Which of 10 crystals that contain gallium has a maximum zone-centre phonon frequency without LO shift of 337.5 cm⁻¹, within 30.0 cm⁻¹? To find out, we calculate the maximum zone-centre phonon frequency without LO shift of one candidate after another with GFN1-xTB in tblite. For each candidate, the mean nearest-neighbour distance is already known from previous calculations. The values are:

```
candidate   structure  mean nearest-neighbour distance (Å)
GaB3AsN3         Pmm2                                1.580
GaIn3BN5          R3m                                1.974
Al2Ga3InP6         Cm                                2.414
Ga4SnO8          C2/m                                1.860
Al3Ga3P5N        Pmm2                                2.341
Ga4BAs5           R3m                                2.363
Al2GaInP4        P3m1                                2.431
ScGa3N4         Pm-3m                                2.138
Ga4SbAsP4         R3m                                2.451
Ga3SbN4         P-43m                                2.041
```

The choice of candidates is guided by earlier results for crystals that contain gallium, in which a larger mean nearest-neighbour distance mostly came with a lower maximum zone-centre phonon frequency without LO shift. For Ga3SbN4, the first crystal calculated, the result is 584.3 cm⁻¹. The result lies above the target. We therefore move to a larger mean nearest-neighbour distance and calculate Al3Ga3P5N (2.341 Å), which yields 425.9 cm⁻¹. Since the value is too high, the next candidate is Al2GaInP4, with a larger mean nearest-neighbour distance of 2.431 Å. Its result is 392.9 cm⁻¹. That is above the target, so we choose Ga4SbAsP4, whose mean nearest-neighbour distance of 2.451 Å is larger. It gives 339.6 cm⁻¹. It matches the target of 337.5 cm⁻¹ within the tolerance, and the search stops after four runs.